**Target band gap among crystals that contain thallium**

The aim is to find which of 16 crystals that contain thallium has a band gap of 2.59 eV, within 0.20 eV. The band gap is calculated with G0W0@PBE in VASP, one candidate at a time. Structural relaxation preceded these calculations and was done with r2SCAN.

The candidates, with their known mean atomic mass:

```
candidate   structure  mean atomic mass (u)
InTlB2O6          R-3                    44
VTl3Se4         I-43m                   122
TlBiSe2          R-3m                   143
TlClO4          F-43m                    51
YTlTe2         I4/mcm                   137
LaTlSe2          R-3m                   125
CsNaYTlCl6      F-43m                    66
Tl3AsS3           R3m                   112
Tl3AsSe3          R3m                   132
LaTlTe2          R-3m                   150
Tl2SnAs2S6        P-3                    79
NaTl2RhF6       Fm-3m                    65
GaTlS2         I4/mcm                    85
YTlSe2         I4/mcm                   113
InTlSe2        I4/mcm                   119
ScTlS2       P6_3/mmc                    78
```

The choice is guided by earlier results for crystals that contain thallium: where the mean atomic mass is higher, the band gap is mostly smaller.

The band gap of LaTlTe2, the first candidate, comes out as 1.85 eV. Too low, so we move to a lower mean atomic mass: YTlTe2, with 137 u, gives 1.78 eV. The result for YTlTe2 moved away from the target, against the rule of thumb, so the mean atomic mass does not decide alone. The search continues. To raise the result, VTl3Se4 is chosen for its lower mean atomic mass of 122 u. It gives 2.69 eV. VTl3Se4 meets the target with 2.69 eV, after three runs.